The aim here is to find, among 12 crystals of two elements, one with a density of 6.69 g/cm³ to within 0.40 g/cm³. Each candidate is calculated in turn using RPBE+D4 in VASP 6.6.1.

For guidance, the table below gives the known mean atomic mass of every candidate.

| candidate | structure | mean atomic mass (u) |
|---|---|---|
| AlN | wurtzite | 20 |
| TaN | NiAs type | 97 |
| SiC | zinc blende | 20 |
| FeO | rock salt | 36 |
| Al2O3 | R-3 | 20 |
| TiTe2 | CdI2 type | 101 |
| TaF3 | ReO3 type | 59 |
| PdBi2 | C2/m | 175 |
| MoSi2 | I4/mmm | 51 |
| InP | rock salt | 73 |
| WS | CsCl type | 108 |
| MgS | zinc blende | 28 |

Looking at earlier results for crystals of two elements, a higher mean atomic mass usually comes with a higher density. The search makes use of this.

1. First up is SiC, which gives 3.28 g/cm³.
2. That is too low, so we turn to a crystal with a higher mean atomic mass: MoSi2, whose mean atomic mass is 51 u. It gives 6.50 g/cm³.

So this crystal is the one sought, found in two runs.